Screening crystals that contain nitrogen for a wanted shear modulus

The question is which of 9 crystals that contain nitrogen reaches a shear modulus of 55.6 GPa, to within 4.0 GPa. Each candidate is calculated in turn using PET-OMat-S+D3(BJ) in UPET. Earlier calculations give the following values of volume per atom for the candidates.

```
candidate	volume per atom (Å³)
Al4P3N (Amm2)	17.357
ScGaInN3 (P2_1)	13.729
MgPbN2 (R-3m)	12.406
Sc3In2N5 (R-3m)	11.815
Y2ScAlN4 (P2/m)	12.117
Sc2Al2InN5 (R-3m)	10.302
Y2ScInN4 (C2/m)	13.171
ScAlN2 (Pmmn)	9.792
Ga3In2N5 (R3m)	13.179
```

Among crystals that contain nitrogen, a larger volume per atom has mostly come with a lower shear modulus in earlier results. The search used this to decide which candidate to try.

The first calculation, for Sc3In2N5, gives 114.4 GPa. This is too high, so a crystal with a larger volume per atom is next: ScGaInN3, whose volume per atom is 13.729 Å³. It gives 57.0 GPa. This crystal is therefore the one the search was looking for.